We sought the shear strain between [100] and [010] at which the effective electron mass of BaSrTi2O6 (Cm) reaches 1.119 mₑ, within 0.060 mₑ, using PBE calculations in CP2K 2026.2. Runs can be carried out only at 0, +1.8, +3.6 and +5.4 %, with no intermediate settings.

At 0 %, the initial run returns 1.296 mₑ.

With the first run placed at one end of the range of settings and its result too high, all remaining candidates lie on a single side. Among them, +1.8 % comes next, and it gives 0.984 mₑ.

Between the neighbouring settings 0 % and +1.8 %, the result passes through the target of 1.119 mₑ, yet neither of them lies within the tolerance. The setting +1.8 % comes closest, giving 0.984 mₑ, and a straight line between the two results reaches the target at about +1.0 %.